The question is which of 10 crystals of three elements has a band gap of 1.0 eV, within 0.1 eV. The band gap is calculated with LDA in the unnamed code, one candidate at a time. All calculations start from geometries that had been relaxed with PBE.

The following table lists the candidates with their previously known mean atomic masses.

| candidate | mean atomic mass (u) |
|---|---|
| AlIn2P3 (P3m1) | 58.3 |
| TiSi3C4 (P3m1) | 22.5 |
| AlIn2N3 (P3m1) | 49.8 |
| AlIn2Sb3 (P3m1) | 103.7 |
| LiNO3 (R-3c) | 13.8 |
| Hf5TiN6 (P-3m1) | 85.4 |
| ZrSi3C4 (P3m1) | 27.9 |
| Zr2V3N5 (R-3m) | 40.5 |
| Mn5Pt2Re (P4/mmm) | 106.4 |
| HfSi3C4 (P3m1) | 38.8 |

Among crystals of three elements, a higher mean atomic mass has in earlier results mostly gone with a smaller band gap, which served as a guide in choosing the next candidate. The first candidate is ZrSi3C4, whose band gap comes out as 0.8 eV. This is too low, so a crystal with a lower mean atomic mass is taken next: TiSi3C4, with a mean atomic mass of 22.5 u. It gives 1.0 eV. This crystal is therefore the one that was sought, and the search ended there.